There are 11 films that contain oxygen to choose from. The target is an ionisation energy of 8.1 eV, with a tolerance of 0.1 eV. The candidates are calculated one after another with HSEsol in the unnamed plane-wave code. A relaxation with r2SCAN was done first. The calculations here use the resulting structures. Earlier calculations provide the band gap of all candidates. These values are listed below.

| candidate | crystal structure | film | band gap (eV) |
|---|---|---|---|
| MgTiO3(0001) | R-3 | 13.9 Å | 5.25 |
| LiNbO3(001) | C2/c | 4.9 Å | 4.49 |
| TiZnO3(0001) | R-3 | 13.8 Å | 4.80 |
| Cs2O(11-20) | R-3m | 6.2 Å | 1.71 |
| MgZnO2(010) | C2/m | 4.5 Å | 1.61 |
| NaIO4(001) | I4_1/a | 5.7 Å | 4.36 |
| Mg3Zn2CdO6(10-10) | P31m | 10.0 Å | 3.30 |
| TaVO5(010) | P2_1/m | 9.3 Å | 2.67 |
| CdO(001) | P4_2/mnm | 7.2 Å | 1.76 |
| MgZn4O5(100) | C2/m | 4.3 Å | 1.14 |
| ThSiO4(110) | I4_1/amd | 12.6 Å | 5.83 |

Earlier results for films that contain oxygen show a trend. Those with a larger band gap mostly have a higher ionisation energy. We use this to guide the choice.

The search begins with MgTiO3(0001). Its ionisation energy is 6.8 eV. The result falls short of the target. The next crystal needs a larger band gap. ThSiO4(110) fits this with 5.83 eV. Its result is 8.1 eV. This crystal meets the target. No further candidates need to be checked.